At which biaxial strain in its plane does the density of states at the Fermi level of NbS2 (single layer) come to 0.916 states/eV per atom, within 0.008 states/eV per atom? Calculations with PBEsol, run in GPAW, are used to settle this. No runs can be made between the listed settings, which are 0, +1, +2 and +3 %.

The initial run is made at 0 % and returns 0.869 states/eV per atom.

With the starting setting at the edge of what is available and its result below the target, the search can only proceed in one direction. It moves to +1 %, where the calculation returns 0.911 states/eV per atom. This result lies within the tolerance around the target of 0.916 states/eV per atom, so the search stops here after two runs.